## Notes on biaxial strain in the (100) plane and the target minimum direct gap of Cs2Li2SiO4 (P-1)

Target: a minimum direct gap of 4.059 eV for Cs2Li2SiO4 (P-1), within 0.020 eV. To get there, the biaxial strain in the (100) plane is changed and each run is calculated in Quantum ESPRESSO with PBE. The available settings are -3.6, -2.4, -1.2 and 0 %, and no others can be run.

The first setting tried is 0 %, which gives 3.945 eV. Too low on the first run, which already used an extreme setting. The remaining choices all lie on one side. Trying -1.2 %: 4.069 eV.

This meets the target of 4.059 eV. Search ends. An interpolated estimate for exactly 4.059 eV is about -1.10 %.